Finding the pressure that gives HfSnO4 (P-4m2) a wanted minimum direct gap

At which pressure does the minimum direct gap of HfSnO4 (P-4m2) reach 2.83 eV, within 0.03 eV? To answer this, calculations with r2SCAN+rVV10 in VASP are run at several settings. The structures used here were not relaxed with the same method but had been relaxed beforehand with PBEsol. Runs can be made at 0, 5, 10, 15 and 20 GPa, but not at values in between or beyond these.

A first calculation at 0 GPa returns 2.68 eV. An extreme setting was used for the first run, and the value it produced is too low. This leaves settings on one side only, and the natural next step is 5 GPa. That run gives 2.84 eV. With this result inside the tolerance, the search stops, having taken two runs in total. By interpolating between the results, we estimate that 2.83 eV exactly would correspond to about 4.69 GPa.